This search looks for a crystal with a change in volume per atom of 1.79 %, within 0.07 %, among 10 antimony-doped crystals. Each candidate in turn gets a PBEsol calculation in VASP 6.6.1.

For each candidate, earlier calculations supply the distance to the site's neighbours, shown in the table that follows.

| candidate | crystal structure | defect | mean distance to neighbours (Å) |
|---|---|---|---|
| Mg8SiGe3 | Pm-3m | Sb-doped, cell of 24 atoms | 2.9111 |
| CdS2 | Pa-3 | Sb-doped, cell of 24 atoms | 2.4163 |
| MgSiN2 | Pna2_1 | Sb-doped, cell of 32 atoms | 2.0733 |
| Li4GeO4 | Cmcm | Sb-doped, cell of 36 atoms | 1.9861 |
| Mg2ZnCdTe4 | P3m1 | Sb-doped, cell of 32 atoms | 3.0171 |
| Si7SnC8 | Cm | Sb-doped, cell of 32 atoms | 2.0938 |
| CdCu2SnSe4 | I-42m | Sb-doped, cell of 32 atoms | 2.6748 |
| Si4GeC | Pm | Sb-doped, cell of 36 atoms | 2.2499 |
| Al3Ga4BAs4N4 | P3m1 | Sb-doped, cell of 32 atoms | 2.5215 |
| Ni4Si3Ge | R3 | Sb-doped, cell of 32 atoms | 2.5602 |

Among antimony-doped crystals, a larger distance to the site's neighbours mostly goes with a smaller change in volume per atom, according to earlier results. The search uses this to choose among the candidates.

1. First, we calculate Sb-doped Li4GeO4 and obtain 3.03 %.
2. This is too high, so the next candidate has a larger distance to the site's neighbours: Sb-doped CdS2, at 2.4163 Å. It gives 2.81 %.
3. Since the value is too high, the next choice is Sb-doped CdCu2SnSe4, with a larger distance to the site's neighbours of 2.6748 Å. The calculation returns 0.61 %.
4. A linear estimate from the last two results points to a distance to the site's neighbours near 2.5362 Å. The closest remaining candidate is Sb-doped Al3Ga4BAs4N4, at 2.5215 Å, and it yields 1.81 %.

This meets the target of 1.79 %, and the search stops after four runs.